This section determines, by PBEsol calculations in GPAW 26.7.0, the pressure for which the volume per atom of CrN (I4/mmm) is 8.398 Å³, within 0.010 Å³. Results may be obtained at 0, 2.5, 5 and 10 GPa, but not at intermediate or other settings.

The initial run is made at 0 GPa and gives 8.470 Å³. At this stage the result was too high. It is known that pressure lowers the volume per atom. Accordingly, the search moved to 2.5 GPa, where the calculated value was 8.394 Å³. This result lies within the tolerance, and the search ended.